Matching a target effective hole mass within a set of crystals that contain magnesium

Among 9 crystals that contain magnesium, one with an effective hole mass of 1.0 mₑ, within 0.1 mₑ, is to be found. Candidates are calculated one at a time with PBEsol in Quantum ESPRESSO 7.5. The candidates and their minimum direct gap, taken from earlier calculations:

| candidate | minimum direct gap (eV) |
|---|---|
| Mg5ZnSe6 (Cmmm) | 0.79 |
| CaMgTi2O6 (Imm2) | 2.41 |
| Mg2ZnO3 (P-3m1) | 3.17 |
| MgCd3Se2S2 (R3m) | 0.79 |
| MgSc2Se4 (spinel) | 1.00 |
| Mg2GaAgSe4 (I-42m) | 1.33 |
| Mg4PNCl2 (I-4m2) | 1.76 |
| MgHgS2 (P3m1) | 0.70 |
| Mg2Ag2CS (P4mm) | 0.36 |

Among crystals that contain magnesium, a larger minimum direct gap has mostly gone with a larger effective hole mass in earlier results. The choice is guided by this.

A first calculation, for Mg5ZnSe6, gives 0.5 mₑ.

The result is too low, so a crystal with a larger minimum direct gap is taken next: CaMgTi2O6, with 2.41 eV. It gives 1.0 mₑ.

The target of 1.0 mₑ is met by this crystal. The search is complete after two runs.